## A screen of crystals of space group P3m1 that contain copper by formation energy

In this part we want to find which of 9 crystals of space group P3m1 that contain copper has a formation energy of -0.27 eV/atom, within 0.04 eV/atom. The formation energy is calculated for one candidate at a time with PBEsol in the unnamed code. The table below lists the mean nearest-neighbour distance of each candidate, taken from earlier calculations.

```
candidate     mean nearest-neighbour distance (Å)
Ti2Al9Ni2Cu2                                 2.48
InCu2Au                                      2.60
MgCu3O4                                      1.93
Al3NiCu                                      2.42
In3CuAg                                      2.77
CuAgIr                                       2.62
GaCuS2                                       2.23
GaCuSe2                                      2.37
GaCuO2                                       1.90
```

For crystals of space group P3m1 that contain copper, a larger mean nearest-neighbour distance usually goes along with a higher formation energy, based on earlier results. This helped us choose the next candidate. For Al3NiCu, our first candidate, we get a formation energy of -0.44 eV/atom. The value is below the target, so we picked Ti2Al9Ni2Cu2, which has a larger mean nearest-neighbour distance (2.48 Å). Its result is -0.28 eV/atom. This matches -0.27 eV/atom within the tolerance, so the search is over.